**ZrHf2O6 (I4/mmm): finding the pressure that gives the wanted mean nearest-neighbour distance**

This search looks for the pressure giving ZrHf2O6 (I4/mmm) a mean nearest-neighbour distance of 2.190 Å, with a tolerance of 0.002 Å. Each run is a SevenNet-l3i5 calculation in SevenNet. Worth bearing in mind that runs are limited to 0, 4, 8 and 12 GPa.

A first calculation at 0 GPa comes out at 2.203 Å. Because pressure usually brings the atoms closer together, and the current value is too high, 8 GPa is the setting to try next. It gives 2.180 Å. Drawing a straight line through the last two points puts the target near 4.5 GPa. We run the nearest available setting, 4 GPa, and get 2.191 Å. That is within the tolerance of the target, so the search stops here after three runs.